Search over share of N replaced by P for a chosen lattice parameter c of TiTaN2 (P4/mmm)

For TiTaN2 (P4/mmm) we search for the share of N replaced by P that gives a lattice parameter c of 4.932 Å within 0.006 Å. Each run is an LDA calculation in VASP 6.6.1. The setup allows runs at 0, 25, 50, 75 and 100 % and at nothing in between.

Starting point: 50 %, which gives 4.588 Å. We are below the target and do not yet know which way to move. So the next run is at 25 %, which gives 4.489 Å. Since the last step took us further off, the next setting is 75 %, on the opposite side. It yields 4.934 Å. That meets the target of 4.932 Å within the tolerance, so no further runs are needed. The setting that would give exactly 4.932 Å lies, by interpolation, near 74.9 %.